The target is a mean nearest-neighbour distance of 1.9767 Å for Lu4Ti3O12 (R-3), within 0.0010 Å, and the setting to be found is the biaxial strain in the (0001) plane. All runs use r2SCAN in VASP 6.6.1. The available settings are limited to -3, -2, -1 and 0 %, and no runs are possible between or beyond them.

The search begins at 0 %. The result is 1.9942 Å.

The value so far is too high. Since stretching a crystal usually moves its atoms apart, the next run moves to -2 %, which gives 1.9763 Å.

This is within the tolerance, so the search ends here after two runs.

By interpolation between the runs, the setting for exactly 1.9767 Å is about -1.96 %.